Screening sheets that contain indium for a target minimum direct gap

Among 9 sheets that contain indium, one is wanted with a minimum direct gap of 1.647 eV, give or take 0.030 eV. The minimum direct gap comes from PBE+D3(BJ) calculations in GPAW, run for one candidate at a time.

Here are the candidates together with their mean nearest-neighbour distance, as found in earlier calculations.

| candidate | form | mean nearest-neighbour distance (Å) |
|---|---|---|
| InSbTe2Se | 3 layers | 2.92 |
| ScInSe3 | single layer | 2.58 |
| ScInTe2S | parallel, S over In | 2.75 |
| GaInTe2 | turned 180°, Te over In | 2.69 |
| In2NCl | single layer | 2.20 |
| Ga3InSe2S2 | 2 layers | 2.42 |
| ScInS3 | single layer | 2.51 |
| Ga5InSe6 | 2 layers | 2.49 |
| AlInO3 | single layer | 1.98 |

As a guide, earlier results show that sheets that contain indium with a larger mean nearest-neighbour distance mostly have a smaller minimum direct gap. The first crystal calculated is InSbTe2Se. Its minimum direct gap is 0.553 eV. Too low. Moving to a smaller mean nearest-neighbour distance, the next choice is AlInO3 (1.98 Å), which yields 1.626 eV. This is the crystal that was being looked for, so the search ends here.